For Ge3N4 (I-43d), which share of N replaced by C brings the lattice parameter a to 6.9296 Å? We accept a result within 0.0020 Å. Calculations are done with PET-OMat-S, using UPET. The setting is limited to a fixed set. It can take 0, 3.12, 6.25 and 12.5 %, and nothing in between.

At 3.12 %, the first run gives 6.8938 Å. This is too low. One run does not show which way to go. So a second run is made at 0 %. It gives 6.8830 Å. From the last two runs, a linear estimate gives about 13.5 %. The closest setting we can use is 12.5 %. This gives 6.9286 Å. The tolerance is met, and no further run is needed.

For reference, the full list of runs follows. They are in the order they were done.

| share replaced (%) | a (Å) |
|---|---|
| 3.12 | 6.8938 |
| 0 | 6.8830 |
| 12.5 | 6.9286 |